**Matching a wanted maximum zone-centre phonon frequency without LO shift within crystals of three elements**

We search 14 crystals of three elements for a maximum zone-centre phonon frequency without LO shift of 148.99 cm⁻¹, within 30.00 cm⁻¹. Each candidate is calculated in turn with PBEsol in the unnamed plane-wave code.

Earlier calculations give the mean nearest-neighbour distance of each candidate. The table lists these values.

```
candidate,structure,mean nearest-neighbour distance (Å)
HfTi4N4,I4/m,2.054
WMoO6,P2_1,1.780
ZnSn2H6,I4/mmm,1.991
ErTlSe2,R-3m,2.934
Pt5Si3Ge2,C2/m,2.435
Ga2SbP,P-4m2,2.459
Ga3In2As5,R3m,2.495
Ga5AsP4,Imm2,2.362
TiAlC2,P4/mmm,2.137
InCuSn2,P-6m2,2.869
Hf2GeO6,P-3m1,2.099
CuAuSn2,P-6m2,2.636
Ca3GeAs,Pm-3m,2.937
VW3N4,P-6m2,2.136
```

For crystals of three elements, a larger mean nearest-neighbour distance mostly goes with a lower maximum zone-centre phonon frequency without LO shift. The search uses this trend to pick candidates.

For TiAlC2, the first candidate, the maximum zone-centre phonon frequency without LO shift is 598.89 cm⁻¹. This lies above the target. We therefore try Ga3In2As5, whose mean nearest-neighbour distance is larger, at 2.495 Å. Its result is 260.77 cm⁻¹. The last two results define a straight line. It meets the target at a mean nearest-neighbour distance of about 2.613 Å. CuAuSn2, at 2.636 Å, is nearest among those left. It yields 229.43 cm⁻¹. Since the result is too high, InCuSn2 comes next. Its mean nearest-neighbour distance of 2.869 Å is larger. The calculation gives 167.32 cm⁻¹. This meets the target of 148.99 cm⁻¹, so the search ends here.